Take 13 films with (11-20) faces. We're looking for an electron affinity of 3.49 eV, to within 0.10 eV. We compute one candidate at a time, with r2SCAN+D4 in VASP. Before these runs, the structures had already been relaxed, using PBEsol. Here is what earlier calculations give for the band gap of each candidate.

\begin{tabular}{lrrr}
\hline
candidate & crystal structure & film & band gap (eV) \\
\hline
BeO(11-20) & wurtzite & 10.8 Å & 6.9 \\
CaIn2P2(11-20) & P6\_3/mmc & 8.0 Å & 0.5 \\
GaInN2(11-20) & P3m1 & 6.7 Å & 1.2 \\
BaAg2S2(11-20) & P-3m1 & 8.6 Å & 1.5 \\
LiAlO2(11-20) & R-3m & 7.0 Å & 3.9 \\
B10As2P3N5(11-20) & – & 7 Å, As at the surface & 0.6 \\
B2PN(11-20) & – & 7 Å, P at the surface & 0.4 \\
CdO(11-20) & wurtzite & 7.3 Å & 1.0 \\
B10Sb2P3N5(11-20) & – & 7 Å, Sb at the surface & 0.7 \\
Al2AsP(11-20) & R3m & 5.9 Å & 0.5 \\
CaLi4MgSi2(11-20) & R3m & 9.0 Å & 0.4 \\
InAlSb2(11-20) & P3m1 & 4.5 Å & 1.7 \\
CdTe(11-20) & wurtzite & 9.2 Å & 2.2 \\
\hline
\end{tabular}

Earlier results for films with (11-20) faces show a pattern. Those with a larger band gap mostly have a smaller electron affinity. We use that to pick the next candidate.

We start with Al2AsP(11-20). Its electron affinity comes out at 5.12 eV. Too high. So next we want a larger band gap. That's CdTe(11-20), at 2.2 eV. It gives 3.48 eV. So this is the crystal we were looking for.